# Which of the crystals of space group P-6m2 has the wanted mean nearest-neighbour distance

The search covers 15 crystals of space group P-6m2. Goal: a mean nearest-neighbour distance of 2.5631 Å, within 0.0500 Å. Each candidate is run separately with PBEsol in GPAW.

Already at hand is the mean atomic mass of every candidate:

| candidate | mean atomic mass (u) |
|---|---|
| LuMg6Sc | 45.7 |
| BaHgBi | 182.3 |
| BaLu2Ti | 133.8 |
| LiCdB2 | 35.2 |
| Y2ScAlO6 | 34.6 |
| LuScAl2O6 | 37.0 |
| Ta2SnPbS4 | 102.0 |
| InCu6Sn | 76.9 |
| HfAlRu3N3 | 68.8 |
| TaVCo6 | 73.2 |
| HfTi2 | 91.4 |
| CuAgBi2O4 | 81.7 |
| Nb4MoC2N3 | 53.4 |
| Ti4ZnSnC2 | 49.9 |
| RhRu5 | 101.4 |

In earlier results on crystals of space group P-6m2, mean atomic masses and mean nearest-neighbour distances mostly rise together: a higher mean atomic mass, a larger mean nearest-neighbour distance. That guides the choice.

A first run on BaHgBi returns a mean nearest-neighbour distance of 3.2014 Å.

The last result is above the target, so the search moves to a lower mean atomic mass. BaLu2Ti, with 133.8 u, gives 3.1338 Å.

Too high. A crystal with a lower mean atomic mass comes next: CuAgBi2O4, at 81.7 u. It gives 2.0382 Å.

Linear estimate from the last two results: a mean atomic mass near 106.7 u. Of the remaining candidates, Ta2SnPbS4, at 102.0 u, comes nearest. Result: 2.5550 Å.

Ta2SnPbS4 meets the target with 2.5550 Å, after four runs.